### Crystals of three elements with a given band gap

This entry searches 14 crystals of three elements for a band gap of 2.64 eV within 0.10 eV. Each candidate is calculated in turn with r2SCANh in the unnamed plane-wave code. Before these calculations, all structures had been relaxed with PBEsol. The mean atomic mass is already known for each candidate:

| candidate | structure | mean atomic mass (u) |
|---|---|---|
| Ta3VO10 | Pm | 53.8 |
| YScO3 | R-3c | 36.4 |
| MgZnO2 | P4/mmm | 30.4 |
| MgCdTe2 | R3m | 98.0 |
| MgCd3O4 | P3m1 | 53.2 |
| LuVO4 | I4_1/amd | 48.3 |
| MgZnO2 | C2/m | 30.4 |
| MgCo3O4 | P3m1 | 33.1 |
| In4Te3S3 | P1 | 93.8 |
| ScNiSb | half-Heusler | 75.1 |
| MgZn3O4 | P3m1 | 35.6 |
| Pb3Te2S | I4/mmm | 151.5 |
| AgInTe2 | P-4m2 | 119.5 |
| InCuO2 | R-3m | 52.6 |

The candidates are crystals of three elements. Earlier results for crystals of three elements indicate that a higher mean atomic mass mostly comes with a smaller band gap, and this guides which candidate is tried.

A first calculation for In4Te3S3 yields 1.86 eV. This is too low, so a crystal with a lower mean atomic mass is next: ScNiSb, with 75.1 u. It gives 0.65 eV. With ScNiSb, the result moved the wrong way despite its mean atomic mass. Other factors play a part, and the search goes on. The next candidate, MgZnO2 (P4/mmm), has a lower mean atomic mass of 30.4 u and gives 3.27 eV. By linear estimate from the last two results, the target lies near a mean atomic mass of 41.1 u. The closest remaining candidate, YScO3 at 36.4 u, gives 5.33 eV. Contrary to the rule of thumb, YScO3 moves the result away from the target, which shows that the mean atomic mass is not the only factor. The search continues. The next candidate, Ta3VO10, has a higher mean atomic mass of 53.8 u and gives 2.63 eV. This crystal is the one that was looked for. No further candidates are checked.